**The strain along [010] under uniaxial stress at which SrZrO3 (Pnma) reaches a chosen mean nearest-neighbour distance**

The task is to find the strain along [010] under uniaxial stress at which SrZrO3 (Pnma) has a mean nearest-neighbour distance of 2.182 Å, to within 0.001 Å. The mean nearest-neighbour distance is calculated with rigid-ion Morse in LAMMPS. Runs are possible at -1.5, -0.75, 0, +0.75 and +1.5 % and at no other setting.

We start at 0 %. The result is 2.195 Å.

It is known that stretching a crystal usually moves its atoms apart. Since the value so far is too high, this points the search toward −1.5 %, and that setting gives 2.182 Å. That result is close enough to 2.182 Å, and the search stops after two runs.